To find which of 14 crystals of space group Pm reaches a longitudinal speed of sound of 5.833 km/s within 0.100 km/s, calculations with MACE-MPA-0 in MACE 0.3.16 are made candidate by candidate. Already known for each candidate is the mean atomic mass, given in the following table.

| candidate | mean atomic mass (u) |
|---|---|
| Pt3Ir5WMo7 | 150 |
| Zr3HfSi3Ge | 76 |
| In4Te2SeS | 103 |
| Hf2WMoO10 | 57 |
| NiCu4AgSn2 | 82 |
| NiPdIr2Si4 | 83 |
| AlGa2InSb3P | 85 |
| Ti4Ni2PdPtSi4 | 60 |
| NaLiSc2Hf4O12 | 51 |
| ZrHfTi2Mo2N6 | 53 |
| Hf5GeN8 | 77 |
| Zr3HfSi2C2 | 67 |
| AlGa2As2N | 55 |
| In6As5P | 91 |

Earlier results for crystals of space group Pm show that those with a higher mean atomic mass mostly have a lower longitudinal speed of sound, which guides the choice among these candidates.

1. For Hf5GeN8, the first candidate, the result is 4.291 km/s.
2. Next, because the value is too low, comes ZrHfTi2Mo2N6, whose mean atomic mass of 53 u is lower. Its result is 6.739 km/s.
3. Linear estimation from the last two results suggests a mean atomic mass of about 62 u. Nearest among those left is Ti4Ni2PdPtSi4, with 60 u, which gives 6.274 km/s.
4. On a straight line through the two latest results, the target lies near a mean atomic mass of 67 u. Among the remaining candidates, Zr3HfSi2C2 (67 u) is closest and yields 5.899 km/s.

Since this is within the tolerance of the target value, this crystal is the one that was looked for, found after four runs.